The task is to find the pressure that brings the volume per atom of ZrHfTi2Si4 (Pmmm) to 15.533 Å³, within 0.070 Å³. Each run is a calculation with r2SCAN in VASP. The allowed settings are 0, 3, 6 and 12 GPa, and no others.

Step 1: run at 0 GPa. The value is 16.093 Å³. The value so far is too high. We know that pressure lowers the volume per atom. This tells us which side to search. The next setting is 6 GPa, and it gives 15.373 Å³. The results at 0 GPa and 6 GPa bracket the target. The next run is at 3 GPa, between the two. This gives 15.707 Å³. The settings 3 GPa and 6 GPa are neighbours. The target 15.533 Å³ lies between their results. Neither result is within the tolerance, however. The closer of the two is 6 GPa, with 15.373 Å³. A straight line between the two results reaches the target at about 4.6 GPa.

All runs from this exercise are collected in the following table. The order is the order of calculation.

| pressure (GPa) | volume per atom (Å³) |
|---|---|
| 0 | 16.093 |
| 6 | 15.373 |
| 3 | 15.707 |